# Setting the mean nearest-neighbour distance of Co4Pd (I4/mmm) through the biaxial strain in the (100) plane

The question here is at which biaxial strain in the (100) plane the mean nearest-neighbour distance of Co4Pd (I4/mmm) reaches 2.430 Å, within 0.002 Å. I answered it with PBEsol calculations in Quantum ESPRESSO. I should say that runs are possible at -1.5, -0.75, 0, +0.75 and +1.5 % and at nothing in between.

The first run was at 0 %, with a result of 2.440 Å.

Up to now the value is too high. It is known that stretching a crystal usually moves its atoms apart. Following that, the search moves on to -1.5 %, where the result is 2.417 Å.

A straight line through the last two runs reaches the target at about -0.65 %. The nearest setting available is -0.75 %, which gave 2.429 Å.

This result is close enough to 2.430 Å, so no further runs are needed. The search took three runs in total.